Using mBJ in VASP 6.6.1, we look for the biaxial strain in the (001) plane that brings the band gap of AlGaCu2S4 (I-4) to 1.65 eV, within 0.01 eV. Before any of this, the structures had been relaxed with a different method, PBE. We're limited here, because the only settings available for a run are 0, +0.75, +1.5 and +2.25 %.

Beginning at 0 %, the result is 1.71 eV.

The first run lay at the limit of the available settings, and its value is too high. Of the settings left, +1.5 % is taken next. The result is 1.65 eV.

That is within the tolerance of the target, so the search stops here.